Calculations with PBEsol in VASP 6.6.1 are used to search 10 crystals of space group Cm. The target is a longitudinal speed of sound of 8.3 km/s, with a tolerance of 0.1 km/s. One candidate is calculated at a time.

For each candidate, the volume per atom has already been calculated. We collect these values here.

| candidate | volume per atom (Å³) |
|---|---|
| Al2GaSb2As | 26.978 |
| CaMg2CdS4 | 24.902 |
| Nb2As3P | 17.126 |
| Al4Sb3As | 27.623 |
| Be6Te5S | 20.619 |
| CaMg2CdSe4 | 28.645 |
| AlIn2BiAs2 | 29.093 |
| Al3InN4 | 11.633 |
| CaMg2CdO4 | 14.281 |
| CuAg2Se2C3SN3 | 21.468 |

We draw on earlier results for crystals of space group Cm. In these, a larger volume per atom usually comes with a lower longitudinal speed of sound. The search is guided accordingly.

A first calculation, for CaMg2CdS4, gives a longitudinal speed of sound of 5.0 km/s.

The result lies below the target. We therefore turn to a crystal with a smaller volume per atom: CaMg2CdO4, at 14.281 Å³. Its value is 6.0 km/s.

The value is too low. A smaller volume per atom is called for, so Al3InN4 comes next (11.633 Å³). The result is 8.3 km/s.

With 8.3 km/s for Al3InN4, the target is met. The search is finished after three runs.